Which of 9 crystals of space group R3m that contain tin has a degree of spin polarisation near the Fermi level of 50.84 %, within 2.00 %? To answer this, I calculated the degree of spin polarisation near the Fermi level of one candidate after another with PBEsol in GPAW. Each candidate's mean atomic mass is known in advance, as shown in the table below.

```
candidate    mean atomic mass (u)
Co3Sn2TeSe                     89
CoNi4AgSn2                     80
CoCu2Ag3Sn2                    93
Co2Cu3AgSn2                    82
Co3Sn2SeO                      73
Co3Sn2SeS                      75
Mn2Pt2SnSb                    123
Co4AgPdSn2                     86
Pt2Re2SnSb                    167
```

I picked the next candidate using a trend seen in earlier results for crystals of space group R3m that contain tin, where those with a higher mean atomic mass mostly have a lower degree of spin polarisation near the Fermi level.

The degree of spin polarisation near the Fermi level of Co3Sn2SeO, the first candidate, is 65.55 %.

Because this is too high, I picked CoCu2Ag3Sn2 next, with a higher mean atomic mass (93 u). The calculation yields 50.49 %.

With this result, the crystal meets the target value 50.84 %, and no further candidates were needed.